The aim was to find the share of Ga replaced by Al at which the lattice parameter a of CaGa4O7 (C2/c) reached 12.9049 Å, within 0.0070 Å. Calculations with MACE-MPA-0+D3(BJ) in MACE were used to answer this. Only the settings 0, 25, 50, 87.5 and 100 % were available for the runs.

Starting at 0 %, the calculated value was 13.1515 Å. A value that was too high came from the first run, which had used the setting at the end of the range. The search therefore continued with 25 % on the only side left, and this run gave 13.0762 Å.

A linear estimate from the last two runs put the target at about 82 %, so the next run was made at the nearest available setting, 87.5 %. It gave 12.9269 Å. The last two runs, joined by a straight line, pointed to about 97 %. At 100 %, the closest available setting, the result was 12.8901 Å. Between the neighbouring settings 87.5 % and 100 % the result crossed the target of 12.9049 Å, but neither setting gave a value within the tolerance, so no setting was found. The closest was 100 % at 12.8901 Å. On a straight line between the two results, the target was reached at about 95 %.